# The biaxial strain in the (001) plane at which Zr2HfNbO8 (P-4m2) attains a chosen strain normal to the plane

Here the question is at which biaxial strain in the (001) plane the strain normal to the plane of Zr2HfNbO8 (P-4m2) comes to 0.75 % (within 0.07 %). Calculations with PBE in Quantum ESPRESSO provide the answer. Runs are available at -1.5, -0.75, +0.75 and +1.5 % and at no other settings.

The first run, at -0.75 %, gives 0.37 %. The value so far is too low. Since a crystal that is stretched in a plane usually gets thinner across it, the next run moved to -1.5 %, which gave 0.79 %. That result lies within the tolerance, and no further runs were needed. The search took two runs in total. By interpolation between the runs, the setting for exactly 0.75 % is about -1.429 %.